I used r2SCAN+D3(BJ) in the unnamed code to find which of 9 crystals of space group P4/mmm reaches a maximum zone-centre phonon frequency without LO shift of 864 cm⁻¹. The tolerance was 20 cm⁻¹, and each run covered one candidate. I looked up the mean nearest-neighbour distance for each candidate in earlier calculations. The table below lists them.

| candidate | mean nearest-neighbour distance (Å) |
|---|---|
| TiAlRu2 | 2.603 |
| SrCaSbI | 3.182 |
| Ca2TaAlO6 | 2.029 |
| SrZrTeO2 | 2.461 |
| BaYSe2F | 2.685 |
| Ca2TaTlO6 | 2.143 |
| Ca2LuTaO6 | 2.135 |
| TaNbC2 | 2.222 |
| Ca2ScTaO6 | 2.098 |

Earlier results for crystals of space group P4/mmm show that those with a larger mean nearest-neighbour distance mostly have a lower maximum zone-centre phonon frequency without LO shift. I used that to choose among the candidates. The first candidate is TiAlRu2. Its maximum zone-centre phonon frequency without LO shift comes out as 378 cm⁻¹. The result is below the target. I moved to a crystal with a smaller mean nearest-neighbour distance, Ca2ScTaO6 with 2.098 Å. It comes out at 849 cm⁻¹. So this is the crystal that meets 864 cm⁻¹.